For KLaHf2O6 (P4/mmm), we searched for the pressure yielding a density of 7.72 g/cm³ within 0.01 g/cm³, with each run calculated at the PBEsol level in Quantum ESPRESSO 7.5. Runs can be carried out only at 0, 1.5, 3 and 6 GPa, with no intermediate settings.

The first run, at 0 GPa, gives 7.66 g/cm³. It is known that pressure raises the density. As the value reached so far is too low, the search moves to the side this points to, where 3 GPa gives 7.78 g/cm³.

From a straight line through the last two points, the target should lie at roughly 1.5 GPa. The run at 1.5 GPa, the nearest setting available, yields 7.72 g/cm³. This agrees with the target of 7.72 g/cm³ within the tolerance, and the search therefore ends here.